I searched for the share of Hf replaced by Zr at which the band gap of BaSrHf2O6 (P4/mmm) is 3.484 eV, give or take 0.020 eV, using optB86b-vdW in VASP 6.6.1. Before these calculations, I relaxed the structures with PBEsol. Only 0, 25, 50, 75 and 100 % are available as settings for these runs.

The run at 0 % came first, with 3.687 eV. After the first result came back too high at an end of the range, the search could only go one way. 50 % was next in line and returned 3.470 eV. Since that falls inside the tolerance, no further runs were needed. In total it took two runs. Exactly 3.484 eV should lie at about 46.8 %, interpolating between the runs.